The task is to find the strain along [11-20] under uniaxial stress at which SnSe2 (CdI2 type) has a band gap of 0.341 eV, within 0.010 eV. I use PBE+D3 calculations in CP2K for it. The available runs cover 0, +0.5, +1 and +1.5 %, with nothing in between.

Starting at +1 %, I get a value of 0.299 eV.

The value lies below the target. To find the direction, I add a run at +0.5 %, which gives 0.373 eV. Although 0.341 eV falls between the results for the neighbouring settings +0.5 % and +1 %, neither of them comes within the tolerance, so the search ends without a match. Of the two, +0.5 % comes closest with 0.373 eV, and interpolating linearly between them puts the target near +0.72 %.